Matching a target electron affinity within a set of films that contain sulfur

Using PBE in SIESTA, we went through 12 films that contain sulfur one candidate at a time, looking for one with an electron affinity of 4.0 eV, within 0.1 eV. We used structures that had previously been relaxed with r2SCAN.

For reference, the table below lists the band gap of each candidate, taken from earlier calculations.

| candidate | crystal structure | film | band gap (eV) |
|---|---|---|---|
| Cs2S3(100) | Cmc2_1 | 7.6 Å | 1.812 |
| ZnCdSeS(11-20) | R3m | 4.0 Å | 2.587 |
| NaLuS2(11-20) | R-3m | 3.9 Å | 3.128 |
| BaSnS2(010) | P2_1/c | 18.7 Å | 1.915 |
| BaTeS2(100) | P-42_1m | 14.4 Å | 1.212 |
| CuSbS2(100) | Pnma | 9.0 Å | 0.341 |
| Zn2SeS(11-20) | P3m1 | 3.9 Å | 3.546 |
| BiS2(001) | C2/m | 13.2 Å | 1.215 |
| KYS2(11-20) | R-3m | 8.1 Å | 2.468 |
| Zn5TeSe2S2(100) | Imm2 | 6.0 Å | 1.821 |
| InCuSeS(010) | Cc | 8.0 Å | 0.886 |
| ZnHg2TeS2(100) | Imm2 | 4.3 Å | 2.049 |

We are guided by earlier results for films that contain sulfur, in which a larger band gap mostly came with a smaller electron affinity.

Calculating ZnHg2TeS2(100) first, we find an electron affinity of 3.5 eV. The value lies below the target, so we move to Cs2S3(100), whose smaller band gap of 1.812 eV should help. It gives 2.0 eV. The rule of thumb fails for Cs2S3(100), whose result moved away from the target. The band gap is clearly not all that counts, but we keep going. Being below the target, this calls for a candidate with a smaller band gap. CuSbS2(100), at 0.341 eV, gives 4.7 eV. A linear estimate from the two latest results points to a band gap around 0.722 eV, and InCuSeS(010) (0.886 eV) is the nearest candidate still left. It gives 4.1 eV. This is close enough to 4.0 eV to satisfy the tolerance, and we take this crystal as the result.